The task here is to find, among 11 crystals of space group Imm2 that contain phosphorus, a crystal whose shear modulus is 30.5 GPa within 3.0 GPa. Each candidate is calculated in turn with PET-MAD-S 1.6 in UPET.

The following table gives the formation energy for each candidate. All values come from earlier calculations.

| candidate | formation energy (eV/atom) |
|---|---|
| Al2GaBi2P | -0.142 |
| AlB2PN2 | -0.811 |
| Al3As2P | -0.653 |
| GaIn2P3 | -0.409 |
| Ga3AsP2 | -0.490 |
| Al3AsPN | -0.691 |
| NbVP2 | -0.987 |
| Ta2AsP | -0.819 |
| In3As2P | -0.377 |
| Al2BAsP2 | -0.361 |
| Ga3As2P | -0.464 |

For crystals of space group Imm2 that contain phosphorus, earlier results indicate that the shear modulus is mostly lower where the formation energy is higher. The choice of candidates follows this trend. The search opens with Al2BAsP2, which gives 61.3 GPa. We are above the target, so a crystal with a higher formation energy comes next. For Al2GaBi2P, with -0.142 eV/atom, the value is 29.2 GPa. The result agrees with the target within the tolerance, so the search ends with this crystal.